**A target maximum zone-centre phonon frequency without LO shift among crystals of space group Cmmm that contain molybdenum**

This entry looks for a maximum zone-centre phonon frequency without LO shift of 147.5 cm⁻¹, to within 20.0 cm⁻¹, among 11 crystals of space group Cmmm that contain molybdenum, calculating one candidate at a time with MACE-MPA-0 in MACE 0.3.16.

From earlier runs, the volume per atom of each candidate is as follows.

| candidate | volume per atom (Å³) |
|---|---|
| CoMo7 | 15.2 |
| TaCo2Mo | 13.6 |
| AlMo | 15.3 |
| NbMo | 16.8 |
| MoSnO4 | 12.4 |
| WMoSi4 | 13.5 |
| Ti2Mo2CN | 12.4 |
| MoSiGe | 14.6 |
| WMo | 15.8 |
| Re2MoO9 | 15.3 |
| HfMo | 18.4 |

Earlier results for crystals of space group Cmmm that contain molybdenum show that those with a larger volume per atom mostly have a lower maximum zone-centre phonon frequency without LO shift. This guides the choice among the candidates. For WMo, the first candidate, the calculated maximum zone-centre phonon frequency without LO shift is 229.2 cm⁻¹. With the value too high, NbMo comes next for its larger volume per atom of 16.8 Å³, and it gives 225.5 cm⁻¹. The result lies above the target, so the search moves to a larger volume per atom. HfMo, at 18.4 Å³, gives 150.5 cm⁻¹. That matches the target within tolerance, and the search ends with this crystal.